For ZrNb3Al2C2 (P3m1), we look for the pressure that brings the mean nearest-neighbour distance to 2.3649 Å, allowing a tolerance of 0.0010 Å. Each run is a calculation with MACE-MPA-0 in MACE. We should keep in mind that runs can only be made at the following settings: 0, 1.5, 3 and 6 GPa.

We begin at 0 GPa and obtain 2.3779 Å. The value so far is too high. Since pressure usually brings the atoms closer together, the next setting should lie on the side this indicates, and so we take 1.5 GPa, which gives 2.3714 Å. From a linear estimate based on the last two runs, the target should lie near 3.0 GPa. The run at 3 GPa, as close as the settings allow, gives 2.3651 Å. The result is close enough to the target of 2.3649 Å, and no further runs are needed.